We have 11 crystals that contain gold. We want one with an elastic constant C13 of 43 GPa, give or take 1 GPa. Each candidate is calculated in turn with PBEsol in GPAW.

For each candidate, earlier calculations provide the formation energy. These values are collected below.

| candidate | structure | formation energy (eV/atom) |
|---|---|---|
| CuAuI2 | R3m | -0.14 |
| AgAuI2 | R3m | -0.19 |
| In3AuSb2Te2 | P-4m2 | -0.13 |
| InAuTe2 | P3m1 | -0.14 |
| LiAuI2 | R3m | -0.70 |
| AlCd2AuTe4 | I-42m | -0.31 |
| MnZn2Au | P4/mmm | -0.05 |
| KMnAuS2 | I-4m2 | -0.52 |
| In3AuP2Te2 | P-4m2 | -0.18 |
| NaAuTe | P6_3/mmc | -0.50 |
| GaAuTe2 | I-42d | -0.20 |

We know something from earlier results. In crystals that contain gold, the elastic constant C13 is mostly higher when the formation energy is higher. The search uses this.

The search begins with NaAuTe, which gives 12 GPa. Too low. The next choice is GaAuTe2, whose formation energy is higher, at -0.20 eV/atom. Its result is 47 GPa. Too high. The next choice is AlCd2AuTe4, whose formation energy is lower, at -0.31 eV/atom. Its result is 42 GPa. AlCd2AuTe4 meets the target, with 42 GPa. The search took three runs.